The question is at which biaxial strain in the (100) plane the mean nearest-neighbour distance of Sn2BiSb3Te8 (Cm) reaches 3.0964 Å, within 0.0010 Å. Calculations with rev-vdW-DF2 in VASP answer it. Calculations can be performed at -1.5, -0.75, 0, +0.75 and +1.5 % and at no other setting.

At 0 %, the first run gives 3.0818 Å. Status: the value is too low. Known relation: stretching a crystal usually moves its atoms apart. Next setting: +0.75 %. Result: 3.0895 Å. The last two results define a straight line. It meets the target near +1.42 %. The next run is at +1.5 %, the nearest available setting, and gives 3.0963 Å. The condition is fulfilled. No further runs are needed.